Calculations with r2SCAN+rVV10 in the unnamed code were used to locate the number of layers at which the minimum direct gap of ZnPbO2 (P4mm) came to 2.46 eV, within 0.10 eV. Only the settings 1, 2, 3 and 4 layers were available for the calculations.

The first run, at 1 layer, gave 3.65 eV.

An extreme setting was used first, and its result was too high. This left settings on one side only. Of these, 3 layers was calculated next, with a result of 1.73 eV.

The target lay between the results at 1 layer and 3 layers, so the next run was made at 2 layers, between them. It gave 2.42 eV.

The target of 2.46 eV was thus met within the tolerance, and no further runs were made.